Target: a lattice parameter a of 4.519 Å for MgTe (P6_3mc), within 0.008 Å. Calculations with PBE in SIESTA search over pressure. The search is limited to runs at 0, 1.5, 3 and 4.5 GPa.

At 0 GPa, the result is 4.629 Å. Because pressure usually shortens the lattice parameters, a value that is too high points to 1.5 GPa. That setting gives 4.571 Å.

A straight line through the last two runs reaches the target at about 2.8 GPa. The nearest available setting, 3 GPa, gives 4.520 Å. That meets the target of 4.519 Å within tolerance. The search stops here, after three runs.